The aim was to find the strain along [010] under uniaxial stress at which HfMoO5 (Pmn2_1) has a minimum direct gap of 2.408 eV, to within 0.004 eV, using HSE06@PBE calculations in GPAW. We took structures that had already been relaxed with PBE. The available runs are restricted to -1.2, 0, +1.2 and +2.4 %, and intermediate settings were not computed.

Starting at 0 %, we obtain 2.435 eV.

Since the value is too high and one run cannot tell which way to go, we checked -1.2 % as well and found 2.436 eV.

The value moved away from the target, and the next run was therefore at +1.2 %, on the opposite side. It gives 2.406 eV.

This lies within the tolerance around the target of 2.408 eV, so the search ends after three runs.